This search uses GFN1-xTB in tblite 0.8.0 to calculate the elastic constant C12 of 14 crystals of space group P-43m, one at a time, until one comes to 172.2 GPa within 4.0 GPa. The table below shows each candidate's mean nearest-neighbour distance, as found in earlier calculations.

| candidate | mean nearest-neighbour distance (Å) |
|---|---|
| In4P3N | 2.4179 |
| Al4SbP3 | 2.4090 |
| Al3GaP4 | 2.4065 |
| Ge7Sn | 2.5221 |
| Ge5Sn3 | 2.5430 |
| Si3SnC4 | 1.9447 |
| Ag3AuCl4 | 2.6211 |
| LiAg3Cl4 | 2.4045 |
| GaB3P4 | 2.0967 |
| Ga3BAs4 | 2.2884 |
| Ga3InAs4 | 2.4907 |
| SiGe7 | 2.4875 |
| B4PN3 | 1.6675 |
| Ge3C5 | 1.7637 |

Previous results for crystals of space group P-43m point to a simple pattern. Where the mean nearest-neighbour distance is larger, the elastic constant C12 is mostly lower, and the search follows that.

We start with Al3GaP4. Its elastic constant C12 comes out at 41.1 GPa. That is too low, so a crystal with a smaller mean nearest-neighbour distance is next: B4PN3, whose mean nearest-neighbour distance is 1.6675 Å. It gives 169.9 GPa. This crystal fits the target, and the search ends here.